Target: a minimum direct gap of 1.96 eV, within 0.20 eV. Candidates: 9 crystals that contain rubidium. Method: MS2 in GPAW, one crystal per run. Structural relaxation was done separately, with PBEsol, ahead of the calculations reported here.

The mean atomic mass is already known for every candidate and is listed below.

\begin{tabular}{lrr}
\hline
candidate & structure & mean atomic mass (u) \\
\hline
RbPbBr3 & cubic perovskite & 106.5 \\
RbAuBr4 & P2\_1/c & 100.3 \\
CsRbSiI5Br & Imm2 & 106.8 \\
RbScO2 & R-3m & 40.6 \\
RbTlBr4 & P2\_1/c & 101.6 \\
RbSbF6 & R-3 & 40.2 \\
RbLuO2 & R-3m & 73.1 \\
Rb2GaAuF6 & Fm-3m & 55.2 \\
Rb2ClF & P4/mmm & 56.3 \\
\hline
\end{tabular}

Among crystals that contain rubidium, a higher mean atomic mass has mostly gone with a smaller minimum direct gap in earlier results, and this guides which candidate to try next.

Run 1: RbTlBr4, giving 1.49 eV. That is below the target, so the next candidate should have a lower mean atomic mass: RbAuBr4, whose mean atomic mass is 100.3 u. It gives 1.98 eV. That meets the requirement, and this crystal is the one the search was after. The search took two runs.